Among 14 crystals of four elements, one with a band gap of 2.253 eV, within 0.200 eV, was sought. Each candidate was calculated in turn with mBJ in VASP 6.6.1. The structures used here had first been relaxed with PBEsol. The mean atomic mass of every candidate was already known and is listed below.

| candidate | structure | mean atomic mass (u) |
|---|---|---|
| Al2GaInO6 | R3 | 33.5 |
| Al2GaInO6 | R32 | 33.5 |
| Ba2LaTaO6 | Pmm2 | 69.1 |
| Al2In2SbP3 | Cmm2 | 62.3 |
| ZrHfTi2Se8 | Pm | 83.1 |
| ZnCdGeO4 | Imma | 44.9 |
| Al10GaInN12 | C2/m | 25.9 |
| Sc2GaIn2N5 | Imm2 | 45.9 |
| K2TaNbO6 | R3m | 44.8 |
| AlGaIn2N4 | Pm | 47.8 |
| YScAl2O6 | R3 | 28.4 |
| Mg6TeSeS4 | P3 | 40.1 |
| TlCuSn2P4 | I-4 | 78.7 |
| SrCaTi2O6 | Pmm2 | 31.9 |

Earlier results for crystals of four elements showed that those with a higher mean atomic mass mostly had a smaller band gap. This guided the choice of candidates. Al2GaInO6 (R3) was taken as the first candidate. Its band gap was 5.080 eV. This was too high, so a crystal with a higher mean atomic mass came next: Al2In2SbP3, with a mean atomic mass of 62.3 u. It gave 1.051 eV. A linear estimate from the last two results placed the target near a mean atomic mass of 53.7 u. The closest remaining candidate was AlGaIn2N4, at 47.8 u, which gave 1.970 eV. The straight line through the two latest results met the target at a mean atomic mass of about 43.3 u, and K2TaNbO6, at 44.8 u, was the nearest candidate left. It gave 3.105 eV. Being too high, this pointed to a crystal with a higher mean atomic mass. The choice was Sc2GaIn2N5, with 45.9 u, and it gave 2.193 eV. This crystal met the target of 2.253 eV and was therefore the one sought.